## Searching crystals that contain gallium for a target maximum zone-centre phonon frequency without LO shift

The question here is which of the 12 crystals that contain gallium comes to a maximum zone-centre phonon frequency without LO shift of 560.46 cm⁻¹, to within 30.00 cm⁻¹. Calculations are done one candidate at a time, with MACE-MPA-0+D3(BJ) in MACE. The table below lists the mean nearest-neighbour distance of each candidate, taken from earlier calculations.

| candidate | structure | mean nearest-neighbour distance (Å) |
|---|---|---|
| Y2GaInS6 | P-6m2 | 2.5136 |
| Sc3AlGaN5 | I4mm | 2.1332 |
| Ga3In3TeSe5 | Cm | 2.5478 |
| GaB3PN3 | Pmm2 | 1.5433 |
| GaAlSb2 | P-4m2 | 2.6537 |
| Al3GaSe6 | R3 | 2.5001 |
| KGaGeO4 | P6_3 | 1.9416 |
| GaInS2 | R3m | 2.4489 |
| Ga3In5Se8 | P3m1 | 2.5950 |
| YAlGa2O6 | R3 | 1.9499 |
| GaInAsP | Pmm2 | 2.4576 |
| YScGaN3 | Imm2 | 2.1914 |

Among crystals that contain gallium, a larger mean nearest-neighbour distance has mostly gone with a lower maximum zone-centre phonon frequency without LO shift in earlier results. The search used this as a guide.

The first candidate is Y2GaInS6, with a maximum zone-centre phonon frequency without LO shift of 361.28 cm⁻¹.

With the result too low, the next choice is Sc3AlGaN5, which has a smaller mean nearest-neighbour distance (2.1332 Å). The calculation gives 700.60 cm⁻¹.

On a linear estimate the target corresponds to a mean nearest-neighbour distance of about 2.2903 Å. Among those left, YScGaN3 lies closest with 2.1914 Å. Its result is 567.66 cm⁻¹.

The result for YScGaN3, 567.66 cm⁻¹, satisfies the target, and the search ends after three runs.